### Finding the biaxial strain in the (010) plane that gives Cu5AgPt2 (Cmmm) a chosen density

The task: find the biaxial strain in the (010) plane at which Cu5AgPt2 (Cmmm) has a density of 13.272 g/cm³, within 0.008 g/cm³. We calculate with EAM in LAMMPS 22 Jul 2025. We restrict the search to -1.5, -0.75, 0, +0.75 and +1.5 %, since these are the only settings at which a run is possible.

We start with 0 % and obtain 13.306 g/cm³. The value so far is too high. Since stretching a crystal usually lowers its density, we move to +0.75 %, which gives 13.271 g/cm³. The result matches 13.272 g/cm³ within the tolerance, which ends the search. Exactly 13.272 g/cm³ corresponds, by interpolation between the runs, to about +0.729 %.